## Worked example: tuning the volume per atom of Ga2In2As3P (Pm) through the biaxial strain in the (001) plane

The task in this exercise is to find the biaxial strain in the (001) plane that brings the volume per atom of Ga2In2As3P (Pm) to 23.4 Å³, to within 0.1 Å³, using PBEsol as implemented in VASP 6.6.1. Calculations are available only at the following settings: -3.6, -2.4, -1.2 and 0 %.

At 0 %, the first result is 24.6 Å³. Recall that stretching a crystal usually gives it more volume. The value so far being too high, the next run takes -2.4 %, and the result is 23.8 Å³. From a linear estimate based on the last two results, the target lies near -3.6 %. At -3.6 %, the closest setting, the result is 23.4 Å³. That value lies close enough to the target of 23.4 Å³, and the search stops after three runs.